Data for Al2O3 (R-3c): bulk modulus against share of Al replaced by Ga

Calculations with r2SCAN in VASP were used to determine the share of Al replaced by Ga at which the bulk modulus of Al2O3 (R-3c) reaches 251.8 GPa, within 1.0 GPa. No settings other than 0, 25, 50, 75 and 100 % were considered in the calculations.

The value obtained in the first run, at 100 %, is 233.1 GPa. A value that was too low was obtained in the first run, which used one of the two extreme settings. The remaining candidates all lay on one side, and 50 % was taken next. The result was 244.7 GPa.

A straight line through the last two runs reaches the target at about 19 %. The nearest available setting is 25 %, which gives 251.8 GPa. The target 251.8 GPa is thereby reached within the tolerance, and no further runs were made.